## Matching a target mean nearest-neighbour distance in HfSe2 (single layer) by varying the biaxial strain in its plane

The target is a mean nearest-neighbour distance of 2.682 Å for HfSe2 (single layer), to within 0.001 Å. Runs with SevenNet-0+D3(BJ) in SevenNet 0.13.0 at different values of the biaxial strain in its plane are used to locate it. The calculations are restricted to the following settings: -0.8, 0, +0.8 and +1.6 %.

We begin at 0 %, which yields 2.675 Å. Because stretching a crystal usually moves its atoms apart, a result that is too low tells us which side of the range to try next. We therefore choose +0.8 % and obtain 2.681 Å. This lies within the tolerance, which completes the search.